## Finding the biaxial strain in the (0001) plane that gives In2O3 (R-3c) a chosen minimum direct gap

The question is at which biaxial strain in the (0001) plane the minimum direct gap of In2O3 (R-3c) reaches 1.224 eV, within 0.010 eV. Calculations with PBE in VASP answer it. The structures used here come from an earlier relaxation with PBEsol. Runs are available only at the following settings: -2, -1, 0, +1 and +2 %.

Run one is at -1 %. It gives 1.317 eV.

The target is lower. With one run only, the way to go is unclear. The next run is at +1 %. It gives 1.221 eV. The tolerance is met. The search is complete after two runs.